### Selecting from crystals that contain gallium by minimum direct gap

Among 12 crystals that contain gallium, a crystal with a minimum direct gap of 2.31 eV, within 0.10 eV, was sought. Candidates were calculated one after another with AM05 in VASP. Relaxation of the crystal structures had been carried out beforehand with PBEsol. The mean atomic mass of each candidate was already known and is listed in the following table.

```
candidate      structure  mean atomic mass (u)
ScAlGa4In2O12         P1                  38.6
Rb4VGaF12          P-3m1                  38.4
La2AlGaO6         P4/mmm                  47.1
Y3Ga2InN6           P3m1                  50.4
YAlGa2N4              Pm                  38.9
Rb4TaGaF12         P-3m1                  45.6
GaF3                R-3c                  31.7
Lu4AlGaIn4N10         Pm                  69.8
GaAs            wurtzite                  72.3
LiGaS2            Pmn2_1                  35.2
ScGaN2              P3m1                  35.7
Ba2Ga2HgO6          R-3m                  64.6
```

Among crystals that contain gallium, earlier results had shown that a higher mean atomic mass was mostly accompanied by a smaller minimum direct gap. I used this to choose the next candidate.

Starting with Lu4AlGaIn4N10, the minimum direct gap was found to be 1.64 eV.

As the result lay below the target, Ba2Ga2HgO6 was taken next for its lower mean atomic mass of 64.6 u, and it gave 0.70 eV.

Contrary to the rule of thumb, Ba2Ga2HgO6 moved the result away from the target. The mean atomic mass evidently did not decide the outcome on its own, and the search went on. Since the result was too low, the next candidate was chosen with a lower mean atomic mass. This was Y3Ga2InN6 (50.4 u), which gave 1.03 eV.

This was too low, so a crystal with a lower mean atomic mass was tried next: Rb4VGaF12, with a mean atomic mass of 38.4 u. It gave 1.17 eV.

To bring the value up, the search moved to a lower mean atomic mass: GaF3, with 31.7 u, gave 5.07 eV.

From the last two results, a straight line suggested a mean atomic mass of about 36.4 u. Among those left, ScGaN2 was nearest at 35.7 u, and its result was 2.35 eV.

With this result the crystal being looked for had been found, after six runs.